### Finding the thickness of a film with (110) faces at which HgSe (zinc blende) reaches a target band gap

Calculations with LDA in GPAW were used to determine the thickness of a film with (110) faces at which HgSe (zinc blende) attains a band gap of 1.0 eV, within 0.1 eV. The crystal structures used here had previously been relaxed with r2SCAN. Only the settings 4.3, 6.5, 8.7 and 10.9 Å are accessible in the present set of runs.

A first calculation at 8.7 Å results in 0.5 eV. A second run at 6.5 Å, made because the first value was too low and the direction not yet known, yields 0.6 eV. Continuing beyond the previous setting to 4.3 Å gives 1.1 eV. Since this result is within the tolerance, no further runs were needed. In total, the search took three runs.